This memo records a search for the strain along [001] under uniaxial stress at which Ga2Te5 (I4/m) has a mean nearest-neighbour distance of 2.7373 Å, within 0.0006 Å, using PBEsol in CP2K 2026.2. Runs are available only at the following settings: -1.2, 0, +1.2 and +2.4 %.

The first run, at −1.2 %, gives 2.7243 Å. The current value is too low. Since stretching a crystal usually moves its atoms apart, the next run uses +1.2 %. It gives 2.7325 Å. A straight line through the last two runs reaches the target at about +2.6 %. The nearest available setting is +2.4 %, which gives 2.7372 Å. The target of 2.7373 Å is met within tolerance, and the search stops here.